Search for a given effective electron mass in crystals of four elements

Which of 9 crystals of four elements reaches an effective electron mass of 0.727 mₑ, within 0.020 mₑ? SCAN calculations in GPAW test one candidate at a time. Relaxation of the structures was done earlier with PBE, not with the method used here. From earlier calculations, the candidates have the following band gaps:

```json
[
  {"candidate": "LiCNO", "structure": "R3m", "band gap (eV)": 5.2},
  {"candidate": "Al3SbAsP", "structure": "P3m1", "band gap (eV)": 0.8},
  {"candidate": "BeCd3Se2S2", "structure": "P3m1", "band gap (eV)": 1.4},
  {"candidate": "Cs2GaAgCl6", "structure": "P-3m1", "band gap (eV)": 2.7},
  {"candidate": "Sc2GaInO6", "structure": "R3", "band gap (eV)": 3.6},
  {"candidate": "ZrTiGe2O6", "structure": "Fm-3m", "band gap (eV)": 1.8},
  {"candidate": "SrAgAsS3", "structure": "Cc", "band gap (eV)": 2.2},
  {"candidate": "KAs4IO6", "structure": "P6/mmm", "band gap (eV)": 2.8},
  {"candidate": "AlGa2AsP2", "structure": "P3m1", "band gap (eV)": 1.5}
]
```

Earlier results for crystals of four elements show that a larger band gap mostly goes with a larger effective electron mass, which guides the choice.

The search starts with Cs2GaAgCl6, which gives 0.786 mₑ. This is too high. The next candidate should have a smaller band gap. SrAgAsS3, at 2.2 eV, gives 0.718 mₑ. The result meets the target of 0.727 mₑ, which ends the search with this crystal.